For Ga2HgS4 (Ama2), the volume per atom depends on the biaxial strain in the (001) plane. The search seeks a volume per atom of 23.339 Å³, within 0.040 Å³. The calculations use VASP 6.6.1 with r2SCAN. The possible settings are -1.2, 0, +1.2 and +2.4 %. Values between them were not calculated.

At 0 %, the first result is 23.001 Å³.

The result so far was too low. Since stretching a crystal usually gives it more volume, the next run used +1.2 %. It gave 23.221 Å³.

A straight line through the last two runs reaches the target at about +1.8 %. The nearest available setting is +2.4 %. It gives 23.435 Å³.

No available setting met the tolerance. The target of 23.339 Å³ lies between the results for +1.2 % and +2.4 %, but neither is close enough. The closer result came from +2.4 %, with 23.435 Å³. A straight line between the two results reaches 23.339 Å³ at about +1.9 %.